Unnamed-code calculations with PBEsol guide the search. The target is a volume per atom of 10.10 Å³ for MoB (Cmcm), within 0.01 Å³. We vary the biaxial strain in the (010) plane. Our data set gives results at -0.5, 0, +0.5 and +1 % only.

At 0 % the calculation gives 10.16 Å³. Here stretching a crystal usually gives it more volume. Our result is too high, so -0.5 % is the sensible next step. It yields 10.10 Å³. We are within the tolerance now, and the search stops after two runs.